This section finds the shear strain between [100] and [001] at which VMnO4 (Pmn2_1) has a mean nearest-neighbour distance of 1.8786 Å, within 0.0003 Å. The runs use PBE in the unnamed plane-wave code. The available runs are limited to 0, +2.25, +4.5 and +6.75 %.

At +4.5 %, the first run gives 1.8793 Å. This lies above the target. To find the direction, a second run is made at +2.25 %. The result is 1.8814 Å.

The direction was wrong. The next run is therefore at +6.75 %. It gives 1.8785 Å. This meets the target of 1.8786 Å within the tolerance. The search is complete.